Our aim was to identify, among 8 crystals that contain nitrogen, a crystal with a density of 3.8 g/cm³ to within 0.2 g/cm³. Each candidate's density was calculated in turn with PBE in VASP 6.6.1.

We started from the known mean atomic mass of all candidates, given in the table below.

| candidate | mean atomic mass (u) |
|---|---|
| GeN (Cmcm) | 43.3 |
| GdN (NiAs type) | 85.6 |
| CaZr2N3 (P4/mmm) | 44.1 |
| BaTlN (P3m1) | 118.6 |
| Y2TaN3 (P-3m1) | 66.8 |
| CaSc2N2 (P4/mbm) | 31.6 |
| Ca2Ge2N (P-3m1) | 47.9 |
| Os2N (cubic Laves) | 131.5 |

Since earlier work on crystals that contain nitrogen found that a higher mean atomic mass usually accompanies a higher density, the candidates were chosen with this in mind. For Os2N, the first candidate, the density turned out to be 14.4 g/cm³. Since the value lay above the target, the next candidate was CaSc2N2, which has a lower mean atomic mass of 31.6 u, and its calculation returned 3.9 g/cm³. The search therefore stopped with this crystal as the one being looked for.